The aim was to find which of 15 crystals of space group Pmm2 had a minimum direct gap of 1.978 eV, within 0.080 eV. The minimum direct gap was calculated for one candidate at a time with PBEsol in the unnamed code. Values of the formation energy were available from earlier calculations for all candidates. They are collected in the table below.

```
candidate      formation energy (eV/atom)
Zn3CdSe4                          −0.6347
BaZr2PbO6                         −2.9496
ZrSiGe2O6                         −2.1071
ZrPbBi2O6                         −1.6782
Zn3CdS4                           −0.7731
HfTiPb2O6                         −2.4667
CaZrTiPbO6                        −2.8372
Al2In4AsP5                        −0.3069
SrTi2PbO6                         −2.8178
ZrHf2GeO8                         −2.9294
SrHfTiSnO6                        −2.8698
Cs2Pb2IBr2Cl3                     −1.4293
Hf2TiGeO8                         −2.8168
Zn3CdO4                           −1.3332
Ti2SnPb3O9                        −2.0662
```

For crystals of space group Pmm2, earlier results indicated that the minimum direct gap is mostly smaller where the formation energy is higher. This was used to pick candidates.

The first candidate was Zn3CdS4, with a minimum direct gap of 1.673 eV. To raise the value, a lower formation energy was needed. Zn3CdO4, with a formation energy of −1.3332 eV/atom, came next and gave 0.198 eV. The result for Zn3CdO4 moved away from the target, against the rule of thumb, so the formation energy was not all that mattered. The search continued. To raise the value, a lower formation energy was needed. BaZr2PbO6, with a formation energy of −2.9496 eV/atom, came next and gave 3.532 eV. A straight line through the last two results put the target at a formation energy of about −2.1962 eV/atom. Of the crystals left, ZrSiGe2O6 came nearest (−2.1071 eV/atom), and it gave 2.251 eV. A linear estimate from the last two results placed the target near a formation energy of −1.9276 eV/atom. The closest remaining candidate was Ti2SnPb3O9, at −2.0662 eV/atom, which gave 1.999 eV. This crystal satisfied the target within the tolerance, and no further candidates were checked.